We want the share of Si replaced by Ge at which the density of TaSi2 (P6_222) comes to 9.59 g/cm³, give or take 0.10 g/cm³, and we are finding it with PBEsol in GPAW 26.7.0. Only 0, 16.7, 66.7, 83.3 and 100 % are open to us as settings for the runs.

The first run, at 0 %, gives 9.14 g/cm³. A value that is too low from the very end of the range narrows things down to one side. Our next run therefore used 16.7 %, and it returned 9.55 g/cm³. That result falls inside the tolerance, which completes the search.